**Search for the shear strain between [110] and [001] that gives BeTe (zinc blende) a target band gap**

The question is at which shear strain between [110] and [001] the band gap of BeTe (zinc blende) reaches 2.54 eV, within 0.02 eV. Calculations with HSE06 in the unnamed plane-wave code answer it. Only the settings 0, +2.25, +4.5 and +6.75 % are available for runs.

Run 1: 0 %. Result: 2.66 eV.

Step one took the extreme setting. The value came out too high. This leaves settings on a single side. +4.5 % is chosen next. The result is 2.41 eV.

The last two results define a straight line. It meets the target near +2.2 %. The next run is at +2.25 %, the nearest available setting, and gives 2.55 eV.

The target of 2.54 eV is met within the tolerance. The search stops here.